The question is which of 9 films with (110) faces reaches a minimum direct gap of 2.171 eV, with a tolerance of 0.060 eV. Candidates are calculated individually with PBEsol in GPAW. The table lists the mean nearest-neighbour distance of each candidate, taken from earlier calculations.

| candidate | crystal structure | film | mean nearest-neighbour distance (Å) |
|---|---|---|---|
| GaAgSe2(110) | I-42d | 8.4 Å | 2.43 |
| HgS(110) | zinc blende | 8.3 Å | 2.49 |
| Cd3Te2Se(110) | – | 14 Å, Se at the surface | 2.70 |
| InBi(110) | zinc blende | 9.5 Å | 2.89 |
| GeSe2(110) | I-42d | 6.1 Å | 2.31 |
| Sn4Pb2Te3Se3(110) | P2/m | 3.8 Å | 2.76 |
| MgGeAs2(110) | I-42d | 10.6 Å | 2.45 |
| Mg2CdO3(110) | I4/mmm | 4.4 Å | 2.11 |
| LaSO(110) | Cmce | 13.4 Å | 2.23 |

The candidates are films with (110) faces. For such films with (110) faces, earlier results link a larger mean nearest-neighbour distance with a smaller minimum direct gap in most cases. The choice relies on this link.

For the first candidate, GeSe2(110), the minimum direct gap comes out as 1.466 eV.

The result is too low, so the next candidate has a smaller mean nearest-neighbour distance: Mg2CdO3(110), at 2.11 Å. It gives 2.211 eV.

The result matches the target of 2.171 eV within the tolerance, so this crystal is the one sought.